Which of the 12 crystals of space group P4/mmm has a phonon-limited resistivity at 300 K of 6.1 μΩ cm? A result within 0.4 μΩ cm is accepted, and the phonon-limited resistivity at 300 K is obtained for each candidate separately from PBEsol calculations in the unnamed plane-wave code. Earlier calculations provide the Fermi velocity for every candidate, as given in the following table.

\begin{tabular}{lr}
\hline
candidate & mean Fermi velocity (×10⁵ m/s) \\
\hline
Ta2CuW & 3.194 \\
TaW3 & 7.723 \\
NiCu3 & 4.994 \\
CoW & 5.160 \\
CaCuO2 & 6.742 \\
Al3Ag & 11.084 \\
Nb2RuMo & 4.039 \\
TaRhRu2 & 4.716 \\
HfTiB2 & 6.154 \\
TaAl2Cu & 6.501 \\
SrCuO2 & 6.707 \\
CuMo & 5.655 \\
\hline
\end{tabular}

Earlier results for crystals of space group P4/mmm show that those with a higher Fermi velocity mostly have a lower phonon-limited resistivity at 300 K. This is used to guide the choice of the next candidate.

The first candidate is HfTiB2, and its phonon-limited resistivity at 300 K is found to be 10.4 μΩ cm.

This is too high, so a crystal with a higher Fermi velocity is taken next: TaW3, whose Fermi velocity is 7.723 ×10⁵ m/s. It gives 3.9 μΩ cm.

The linear estimate from the last two results is a Fermi velocity of about 7.192 ×10⁵ m/s. Since CaCuO2, at 6.742 ×10⁵ m/s, is the closest candidate remaining, it is calculated next, giving 6.3 μΩ cm.

The search is concluded here, as this crystal gives the required value.